Films with (101) faces screened for a given ionisation energy

Calculations with LDA in VASP were run one candidate at a time to find which of 14 films with (101) faces had an ionisation energy of 3.52 eV, within 0.20 eV. We started from the band gap of the candidates, which earlier calculations had already provided, as given below.

```
candidate      crystal structure                    film  band gap (eV)
Ge3S2O4(101)                   –   7 Å, S at the surface            1.1
InTlTe2(101)              I4/mcm                   8.1 Å            0.7
Ge3Se2O4(101)                  –  7 Å, Se at the surface            0.6
GeO2(101)                 rutile                   7.2 Å            1.2
InTlSe2(101)              I4/mcm                   5.1 Å            1.6
Bi2SeO2(101)              I4/mmm                   7.3 Å            1.7
Mg4SiGe(101)              P4/mmm                  14.5 Å            0.3
Ge(101)                   I4/mmm        10.3 Å, H-capped            0.5
C(101)                    I4/mmm         6.5 Å, H-capped            2.4
SiO2(101)               P4_12_12                   8.0 Å            5.4
TlSe(101)                 I4/mcm                   7.8 Å            0.5
Zn2GeS4(101)               I-42m                   4.7 Å            2.7
YClO(101)                 P4/nmm                   6.6 Å            4.3
TiBrCl(101)               P4/nmm                  10.8 Å            0.3
```

Previous results for films with (101) faces pointed to a higher ionisation energy in those with a larger band gap, and this served as the guide for the search. First, Ge3Se2O4(101) was calculated, giving an ionisation energy of 5.44 eV. With the result too high, we chose Mg4SiGe(101), whose band gap of 0.3 eV was smaller. Its calculation gave 3.45 eV. This crystal met the requirement, and no further candidates were checked.